Search among crystals of three elements for a target formation energy

Of 12 crystals of three elements, which reaches a formation energy of -0.6829 eV/atom, within 0.0700 eV/atom? Calculations with PBEsol in the unnamed code answer this, one candidate at a time.

The mean atomic mass of each candidate is already known:

```
candidate  structure  mean atomic mass (u)
Li3Ag5O4        C2/m                    52
ZnSiSb2          R3m                    84
NbZnAu6       P4/mmm                   168
YAg2P2        I4/mmm                    73
In7SbAs6         R3m                    98
MoSiAs        P4/nmm                    66
Al2CdAg5        Pmm2                    88
ZrZnO3           R-3                    41
CrFeGe         P-62m                    60
GaInS3           R32                    56
ScBiO4           I-4                    53
TaMoN2      P6_3/mmc                    76
```

Among crystals of three elements, those with a higher mean atomic mass have mostly had a higher formation energy in earlier results, and the search uses this.

1. For YAg2P2, the first candidate, the formation energy is -0.5094 eV/atom.
2. The value lies above the target, so MoSiAs is chosen for its lower mean atomic mass, 66 u. It yields -0.3366 eV/atom.
3. The rule of thumb fails for MoSiAs, whose result lies further from the target. The mean atomic mass is not the only factor. Since the result exceeds the target, the next candidate has a lower mean atomic mass. I took Li3Ag5O4 (52 u) and obtained -0.6993 eV/atom.

The result is within the tolerance. This crystal is the one sought, found after three runs.